For CdI2 (single layer), the electron affinity should come to 3.98 eV, within 0.01 eV, and the task is to find the biaxial strain in its plane that does this. Calculations are made with PBE in VASP. The calculations can be set up at 0, +1, +2 and +4 %, and at no other settings.

The first run, at 0 %, gives 3.94 eV.

Only one direction is open now. The first run used the setting at the edge of the range and fell short, so the next run uses +2 %. Its result is 4.00 eV.

A linear estimate from the last two points puts the target near +1.3 %. I run at +1 %, the closest setting, and get 3.97 eV.

With this result inside the tolerance, the search is complete after three runs.

For reference, here are all of these runs in the order they were carried out.

| strain (%) | electron affinity (eV) |
|---|---|
| 0 | 3.94 |
| 2 | 4.00 |
| 1 | 3.97 |